**Search among sulfur-doped crystals that contain tellurium for a prescribed substitution energy**

Among 8 sulfur-doped crystals that contain tellurium, a crystal with a substitution energy of -1.2 eV, within 0.1 eV, was sought. The substitution energy was calculated for one candidate at a time with r2SCAN+D3(BJ) in the unnamed plane-wave code.

Earlier calculations give the following values of the change in volume per atom for the candidates.

```
candidate   crystal structure                     defect  change in volume (%)
Sb8Te3                   C2/m  S-doped, cell of 33 atoms                -1.008
Sb2Te2Se                 R-3m  S-doped, cell of 65 atoms                -0.256
Bi3SbTe5Se                R3m  S-doped, cell of 40 atoms                -0.407
ZrHfTe2Se2               P2/m  S-doped, cell of 24 atoms                -1.223
HfTaTeSe3                  Pm  S-doped, cell of 24 atoms                -0.584
SbAs3Te6               P2_1/m  S-doped, cell of 40 atoms                -0.550
HfTe2               CdI2 type  S-doped, cell of 27 atoms                -0.974
As2Te3                   C2/m  S-doped, cell of 30 atoms                -0.058
```

Within sulfur-doped crystals that contain tellurium, earlier results link a larger change in volume per atom to a higher substitution energy in most cases. The candidates were chosen on this basis. The first candidate is S-doped Bi3SbTe5Se, with a substitution energy of 0.0 eV. The result is too high. The next candidate, S-doped HfTe2, has a smaller change in volume per atom (-0.974 %) and gives -1.2 eV. This crystal meets the criterion, and the search stops here.